Using MACE-MPA-0 in MACE, we calculate the surface energy of 16 films that contain indium one by one until a value of 0.786 J/m², within 0.030 J/m², is found.

The following table gives the mean nearest-neighbour distance for each candidate. All values come from earlier calculations.

```
candidate          crystal structure    film  mean nearest-neighbour distance (Å)
AlIn2Sb3(100)                  I-4m2   9.2 Å                                2.764
InCuO2(11-20)                   P3m1   7.0 Å                                2.007
InAlN2(11-20)                   R-3m   4.6 Å                                2.082
GaInO3(0001)                     R-3   9.4 Å                                2.005
CsInO2(11-20)               P6_3/mmc   5.1 Å                                2.290
GaInCu2O4(10-10)               P-3m1   5.4 Å                                1.902
GaInP2(100)                   Pmn2_1   8.0 Å                                2.403
InBP2(11-20)                     R3m   3.7 Å                                2.045
Al2GaInSb4(010)                   Cm   8.8 Å                                2.690
In3SbAs2(11-20)                 P3m1   6.6 Å                                2.678
Ga3In2As5(100)                    C2   9.2 Å                                2.580
Y2ScInN4(100)                  I-4m2   4.8 Å                                2.226
GaIn2Sb2As(010)                 Imm2  13.5 Å                                2.668
In3SbP2(100)                   I-4m2   6.5 Å                                2.597
AlGaIn2Sb4(11-20)                R3m   9.1 Å                                2.732
MgGaInO4(11-20)                  R3m   6.7 Å                                1.972
```

To guide the choice, we rely on earlier results for films that contain indium: in these, a larger mean nearest-neighbour distance is mostly found together with a lower surface energy.

1. Starting with GaInP2(100), we obtain a surface energy of 0.595 J/m².
2. To raise the value, the next candidate is Y2ScInN4(100), with a smaller mean nearest-neighbour distance, namely 2.226 Å. Its result is 0.802 J/m².

This value lies within the tolerance of the target, so this crystal is the one we were looking for.